## Selecting among crystals of space group Cc that contain oxygen by mean nearest-neighbour distance

Which of 13 crystals of space group Cc that contain oxygen has a mean nearest-neighbour distance of 2.6970 Å, within 0.0080 Å? The mean nearest-neighbour distance is determined for one candidate at a time with SevenNet using SevenNet-l3i5. Listed below is the known mean atomic mass of each candidate crystal.

```
candidate   mean atomic mass (u)
ZrTiN2O                    36.62
AlInO3                     37.96
VWO5                       44.97
LaYBe2O5                   36.20
Ba2SO                      80.68
SiGeN2O                    28.95
TiRuO3                     39.39
NbBiO5                     54.55
TiWO5                      44.53
NbAsO5                     35.40
NbSbO5                     42.09
AlGaPbO4                   52.56
Lu4NbAlO10                 61.23
```

Since earlier results for crystals of space group Cc that contain oxygen show that those with a higher mean atomic mass mostly have a larger mean nearest-neighbour distance, the mean atomic mass of each candidate offered a guide to where its mean nearest-neighbour distance would lie.

VWO5 is taken as the first candidate and yields 1.8457 Å. The value lies below the target, which points to a candidate whose mean atomic mass is higher. For Ba2SO, with 80.68 u, the result is 2.6951 Å. As this result meets the target within the tolerance, this crystal is the one being looked for, and the search was complete after two runs.